The minimum optical phonon frequency of ScInO3 (R3c) as a function of pressure, and where it meets the target

We want to find the pressure at which ScInO3 (R3c) has a minimum optical phonon frequency of 147.58 cm⁻¹, within 0.40 cm⁻¹. The runs are done with PBEsol, using VASP. We should keep in mind that runs can only be made at the following settings: 0, 3, 6, 9 and 12 GPa.

Starting at 0 GPa, we find 140.81 cm⁻¹. The first run used a setting at one end of the available range, and its value came out too low. Only settings on one side remain, so the next run uses 6 GPa. It gives 145.71 cm⁻¹. From a linear estimate based on the last two runs, the target should lie near 8.3 GPa. The run at 9 GPa, as close as the settings allow, gives 147.66 cm⁻¹. This is within the tolerance, and the search is complete after three runs.